### Steering ZrTiO4 (Pmma) towards a target density through the biaxial strain in the (001) plane

The aim here is to find the biaxial strain in the (001) plane at which ZrTiO4 (Pmma) has a density of 4.45 g/cm³, give or take 0.01 g/cm³, using calculations with rigid-ion Morse in LAMMPS. The choice is limited, as the calculations can be carried out only at -4.5, -3, -1.5 and 0 %.

The first run, at 0 %, gives 4.33 g/cm³. So far the value is too low. Since stretching a crystal usually lowers its density, the next setting to try is -1.5 %, which gives 4.39 g/cm³. If the last two results are joined by a straight line, the target lies at about -3.0 %. The nearest setting available, -3 %, gives 4.45 g/cm³. The result is within the tolerance, so the search finishes after three runs.